### A screen of crystals of space group P3m1 for a given elastic constant C13

The aim is to find, among 11 crystals of space group P3m1, one with an elastic constant C13 of 35.49 GPa (tolerance 2.00 GPa). Candidates are calculated one by one using PET-MAD-S 1.6 in UPET.

Earlier calculations give the following values of volume per atom for the candidates:

| candidate | volume per atom (Å³) |
|---|---|
| GeSn2Te2Se | 29.87 |
| Al2In4As3N3 | 19.60 |
| Zn2Hg2SeS3 | 23.55 |
| Zn6BeHgS8 | 19.67 |
| MgZn3Te2Se2 | 26.67 |
| GaIn2AsP2 | 24.78 |
| LiCuIBr | 26.58 |
| K2Sn2SbP | 32.96 |
| Ge5Pb3 | 28.86 |
| ZnBe3Hg2Te6 | 27.72 |
| AgAuPdSn2 | 20.78 |

For crystals of space group P3m1, earlier results link a larger volume per atom to a lower elastic constant C13 in most cases, so candidates were chosen with this in mind.

Starting with ZnBe3Hg2Te6, the calculated elastic constant C13 is 26.81 GPa. With the result too low, the next choice is GaIn2AsP2, which has a smaller volume per atom (24.78 Å³). The calculation gives 34.37 GPa. This crystal meets the target within the tolerance, and the search finished after two runs.